Biaxial strain in the (001) plane as a handle on the density of Pd8Mo (I4/mmm)

So, for Pd8Mo (I4/mmm), we're looking for the biaxial strain in the (001) plane where the density comes out at 11.705 g/cm³, within 0.010 g/cm³. Each run is an HSE06 calculation in the unnamed code. Before guessing, remember that the setting can only be -1.5, -0.75, 0, +0.75 and +1.5 %, because those are the runs we are able to do.

The first run, at 0 %, gives 11.817 g/cm³. We are too high at this point. The physics helps here: stretching a crystal usually lowers its density. So we move to +0.75 %, and that gives 11.755 g/cm³. If the change were linear, the target would be at about +1.35 %. Nearest to that is +1.5 %, and the run there gives 11.700 g/cm³. Here the result is inside the tolerance, and the search is done after three runs.

To keep track, the table below lists every run in the order we made them.

| strain (%) | density (g/cm³) |
|---|---|
| 0 | 11.817 |
| 0.75 | 11.755 |
| 1.5 | 11.700 |